The target is an electron affinity of 5.04 eV (within 0.02 eV) for CdO (zinc blende). Calculations with RPBE+D3 in GPAW 26.7.0 locate the required thickness of a film with (110) faces. Prior to these calculations, the geometries were relaxed using PBE. The accessible settings are limited to 5.5, 7.3, 9.1 and 10.9 Å.

We start at 9.1 Å and obtain 4.91 eV.

Below target after one run, the search continues at 5.5 Å, with a result of 4.54 eV.

Reversing direction, we run at 10.9 Å and obtain 5.03 eV.

Agreement with the target of 5.04 eV is within the tolerance, which concludes the search after three runs.